**Picking a crystal from the crystals that contain barium by its linear thermal expansion coefficient at 300 K**

Target: a linear thermal expansion coefficient at 300 K of 11 ×10⁻⁶/K, within 1 ×10⁻⁶/K, among 8 crystals that contain barium. Calculations are PBEsol in Quantum ESPRESSO 7.5, one candidate per run.

I collected the bulk modulus of the candidates from earlier calculations:

```
candidate  structure  bulk modulus (GPa)
BaPd5         P6/mmm              122.92
BaICl         P4/nmm               29.11
BaPb            Cmcm               28.28
BaCa3S4        Pm-3m               56.05
Ba3Sr          Fm-3m               10.11
BaNa2       P6_3/mmc                9.03
BaZn2Si2      I4/mmm               71.37
BaBrF         P4/nmm               43.00
```

Earlier results for crystals that contain barium show that those with a higher bulk modulus mostly have a smaller linear thermal expansion coefficient at 300 K. I use this to choose the next candidate.

For BaICl, the first candidate, the result is 26 ×10⁻⁶/K.

To bring the value down I chose BaPd5, whose bulk modulus of 122.92 GPa is higher. Its result is 11 ×10⁻⁶/K.

That matches 11 ×10⁻⁶/K within tolerance, so I have my crystal.